For Mg3FeS8 (R-3), runs with PBE in CP2K 2026.2 were used to locate the biaxial strain in the (11-20) plane that gives a band gap of 0.200 eV ± 0.005 eV. The crystal structures were relaxed beforehand with PBEsol. Results exist for the settings -4.5, -3, -1.5 and 0 % only. Intermediate settings were not computed.

A first calculation at 0 % gives 0.309 eV.

A value that is too high at the outermost setting leaves only one direction open. This was the outcome of the first run, and the search continued with -3 %, which gave 0.248 eV.

From the last two points, a linear estimate puts the target at roughly -5.4 %. The nearest setting is -4.5 %, where the result is 0.200 eV.

The search therefore ends, having required three runs in total.

For reference, every run described above is collected in the table below, in chronological order.

```
strain (%),band gap (eV)
0,0.309
-3,0.248
-4.5,0.200
```